## Cu2SiS3 (Cmc2_1): setting the minimum direct gap by varying the biaxial strain in the (010) plane

For Cu2SiS3 (Cmc2_1), the biaxial strain in the (010) plane is sought at which the minimum direct gap comes to 3.04 eV (within 0.01 eV). Calculations with HISS in the unnamed code were used for this. Geometries were taken from a previous relaxation with r2SCAN. Apart from 0, +0.75, +1.5 and +2.25 %, no settings are accessible to the runs.

Starting at 0 %, the result is 3.14 eV. A result that is too high at the edge of the range leaves only one direction open. Accordingly, +1.5 % was chosen next, giving 3.04 eV. With 3.04 eV at +1.5 %, the target of 3.04 eV is met. In total, two runs were needed.